For AlCu (C2/m), we search for the share of Al replaced by Hg at which the lattice parameter a equals 12.20 Å within 0.04 Å. All runs use r2SCAN in the unnamed plane-wave code. The set of possible settings consists of 0, 5, 10 and 20 % and nothing in between.

We begin with 0 %. The result is 11.98 Å.

We start at the end of the available settings, and the value comes out too low. The remaining settings all lie on one side, so we take 5 % next and find 12.04 Å.

Through the last two results, a straight line hits the target near 18.3 %. At 20 %, the nearest setting we can use, we get 12.29 Å.

The last two runs, joined by a straight line, reach the target near 14.6 %. The run at 10 %, the nearest setting, returns 12.09 Å.

We find no setting that satisfies the tolerance. The target 12.20 Å falls between the results of the adjacent settings 10 % and 20 %. The nearer one is 20 %, at 12.29 Å, and a straight line through both results crosses the target at about 15.5 %.